Which of 12 crystals that contain cobalt has a maximum zone-centre phonon frequency without LO shift of 571.91 cm⁻¹, within 10.00 cm⁻¹? The maximum zone-centre phonon frequency without LO shift is calculated with PET-OMat-S in UPET 0.3.1 for one candidate at a time.

Already known for each candidate is the mean atomic mass, given in the following table.

```
candidate       structure  mean atomic mass (u)
NbCo2ReP2          Pmn2_1                    76
Na2CoGeO4           P-3m1                    30
CdCo3O4             P-4m2                    44
Ga3Co2Ir           P4/mmm                    87
Y2CoAg             P4/mmm                    86
Hf2CoPd3Si4         P-4m2                    85
Al6CoPt5             Cmmm                   100
Co2NiIr            P2_1/m                    92
MgCr4CoO8           F-43m                    30
ZrCoAs       half-Heusler                    75
MnCoTe2S2              Pm                    72
Mn4CoNi2Pt           P4mm                    74
```

Among crystals that contain cobalt, a higher mean atomic mass has mostly gone with a lower maximum zone-centre phonon frequency without LO shift in earlier results, and this guides the search.

For Y2CoAg, the first candidate, the result is 173.78 cm⁻¹.

Since the result is too low, the next candidate has a lower mean atomic mass. This is Na2CoGeO4, at 30 u, and it gives 574.63 cm⁻¹.

Since this is within the tolerance of the target value, this crystal is the one that was looked for, found after two runs.